Target: volume per atom of GaSb (zinc blende) equal to 28.45 Å³, tolerance 0.04 Å³. Variable: uniaxial strain along z. Method: r2SCAN. Program: the unnamed code. Runs are available only at the following settings: -1.25, -0.3, 0 and +1.39 %.

First run: setting 0 %, result 28.83 Å³.

Because stretching a crystal usually gives it more volume, and the value obtained so far is too high, the search moves to −1.25 %. This run gives 28.47 Å³.

This is within the tolerance, and the search ends.